Problem: at which pressure does the density of SiGeO4 (P-6m2) reach 2.442 g/cm³, within 0.007 g/cm³? Calculations with PET-OMAD-S in UPET answer this. Runs can be done only at 0, 2, 4 and 8 GPa.

Starting at 0 GPa, the result is 2.409 g/cm³. So far the result is too low, and pressure raises the density. This points to 4 GPa as the next setting. It gives 2.480 g/cm³. From the last two runs, a linear estimate gives about 1.9 GPa. Of the settings available, 2 GPa is nearest: 2.446 g/cm³. That result is close enough to the target of 2.442 g/cm³, and the search stops after three runs.